This section searches 12 crystals that contain phosphorus for a crystal with a mean nearest-neighbour distance of 2.0016 Å, to within 0.0100 Å. Each candidate in turn is calculated in CP2K with PBE+D4. Already available for all candidates is the mean atomic mass, listed in the following table.

\begin{tabular}{lr}
\hline
candidate & mean atomic mass (u) \\
\hline
B4SbAsP2 (R3m) & 37.7 \\
NaAg2PS4 (I-42m) & 49.7 \\
AlGa2In3P6 (P31m) & 58.1 \\
Ga5In2Sb5P2 (Cm) & 89.2 \\
In2AsP (P3m1) & 83.9 \\
GaP (zinc blende) & 50.3 \\
SrZnPF (P4/nmm) & 50.7 \\
GaP (rock salt) & 50.3 \\
Ga7SbAs7P (Cm) & 72.8 \\
Ga3InAs2P2 (Pm) & 67.0 \\
Al4SbAsP2 (R3m) & 45.8 \\
In5As4P (R3m) & 90.5 \\
\hline
\end{tabular}

Earlier results for crystals that contain phosphorus show that those with a higher mean atomic mass mostly have a larger mean nearest-neighbour distance. This trend guides the choice of candidates. Calculated first, AlGa2In3P6 has a mean nearest-neighbour distance of 2.4086 Å. Above the target as it is, this result calls for a crystal with a lower mean atomic mass. The choice falls on B4SbAsP2, with 37.7 u, which gives 1.9967 Å. The crystal sought is therefore this one, found within the tolerance of the target after two runs.